The question addressed here is what biaxial strain in the (0001) plane gives GaIn3O6 (R3) a volume per atom of 12.34 Å³, to within 0.02 Å³. Each step is a calculation with PBE, carried out in CP2K. The available settings are limited to -2.4, -1.6, -0.8 and 0 %.

The search begins at -2.4 %, which yields 12.24 Å³. It is known that stretching a crystal usually gives it more volume. As the value at this point was too low, -0.8 % was chosen next and returned 12.44 Å³. Drawing a straight line through the last two results puts the target near -1.60 %. At -1.6 %, the nearest setting available, the value is 12.34 Å³. The result at -1.6 %, 12.34 Å³, is within tolerance. In total, three runs were needed.